The aim is to find, among 13 crystals that contain carbon, one with a Fermi velocity of 3.5 ×10⁵ m/s within 0.2 ×10⁵ m/s. Candidates are calculated one by one using PBEsol in CP2K. These calculations start from structures that had already been relaxed with r2SCAN. For all candidates, the mean atomic mass is available in advance:

```
candidate,structure,mean atomic mass (u)
Sc2C,CdI2 type,33.97
TaC,zinc blende,96.48
HfTiSiC,R3m,66.61
W2SiC,R-3m,101.94
Nb2CN,Imm2,52.96
Hf2PC,R3m,99.99
VWC2,Pmm2,64.70
TaMoC2,P-6m2,75.23
TaC,rock salt,96.48
TiCrC2,R-3m,30.97
Ta2C,CdI2 type,124.64
HfTaSiC,R3m,99.88
TiTaC2,P4/mmm,63.21
```

The search draws on a trend seen in earlier results for crystals that contain carbon, where a higher mean atomic mass mostly comes with a higher Fermi velocity.

1. The first candidate is TiCrC2, with a calculated Fermi velocity of 2.7 ×10⁵ m/s.
2. Since the value is too low, Sc2C is tried next because of its higher mean atomic mass of 33.97 u. Its result is 2.1 ×10⁵ m/s.
3. The result for Sc2C moved away from the target, contrary to the rule of thumb, so the mean atomic mass does not determine the outcome on its own. The search continues. As the value falls short of the target, a crystal with a higher mean atomic mass is chosen next. This is Nb2CN, at 52.96 u, and the result is 3.5 ×10⁵ m/s.

As this falls within the tolerance, the search ends with this crystal after three runs.